## Finding a target density among crystals that contain ruthenium

Among 14 crystals that contain ruthenium, we look for one whose density equals 8.0 g/cm³ within 0.3 g/cm³. GPAW calculates the density at the MS2 level for one candidate at a time.

Each candidate's mean atomic mass is already known and appears below.

```json
[
  {"candidate": "Ga2RhRu (Heusler)", "mean atomic mass (u)": 85.86},
  {"candidate": "CuRu2 (fluorite)", "mean atomic mass (u)": 88.56},
  {"candidate": "RuWCN (Pmm2)", "mean atomic mass (u)": 77.73},
  {"candidate": "Zr3Ru2WSi3 (Amm2)", "mean atomic mass (u)": 82.66},
  {"candidate": "HfRu (CsCl type)", "mean atomic mass (u)": 139.78},
  {"candidate": "Al2NiRu (Heusler)", "mean atomic mass (u)": 53.43},
  {"candidate": "AlRu (CsCl type)", "mean atomic mass (u)": 64.03},
  {"candidate": "TaRu (CsCl type)", "mean atomic mass (u)": 141.01},
  {"candidate": "RuSi2 (fluorite)", "mean atomic mass (u)": 52.41},
  {"candidate": "RuSi (CsCl type)", "mean atomic mass (u)": 64.58},
  {"candidate": "Ga2CoRu (Heusler)", "mean atomic mass (u)": 74.86},
  {"candidate": "Al2RhRu (Heusler)", "mean atomic mass (u)": 64.49},
  {"candidate": "LiGa2Ru (Heusler)", "mean atomic mass (u)": 61.86},
  {"candidate": "TiRu (CsCl type)", "mean atomic mass (u)": 74.47}
]
```

Among crystals that contain ruthenium, those with a higher mean atomic mass mostly have a higher density, according to earlier results. We use this to choose the next candidate.

The first calculation, for RuWCN, returns a density of 12.9 g/cm³. The result exceeds the target. We move to a lower mean atomic mass and take RuSi2 (52.41 u), which yields 5.8 g/cm³. A straight line through the last two results puts the target at a mean atomic mass of about 60.26 u. The closest remaining candidate is LiGa2Ru, at 61.86 u, and it gives 7.6 g/cm³. The straight line through the two latest results hits the target near a mean atomic mass of 63.96 u. AlRu, at 64.03 u, is the nearest remaining choice and returns 8.0 g/cm³. This crystal meets the target of 8.0 g/cm³, so the search ends after four runs.